We look for the strain along [001] under uniaxial stress that brings the mean nearest-neighbour distance of TaNO (P2_1/c) to 2.0230 Å within 0.0003 Å, calculating with PET-OMAD-S in UPET. We can perform runs at -3.6, -2.4, -1.2 and 0 %, but at no other settings.

Starting at −1.2 %, the result is 2.0238 Å. The value is too high so far. To learn how it responds, the next run is at −3.6 %, giving 2.0329 Å. The last step went the wrong way, so the next run is at 0 %, on the other side. It gives 2.0231 Å. The result lies close enough to the target of 2.0230 Å, and the search stops after three runs.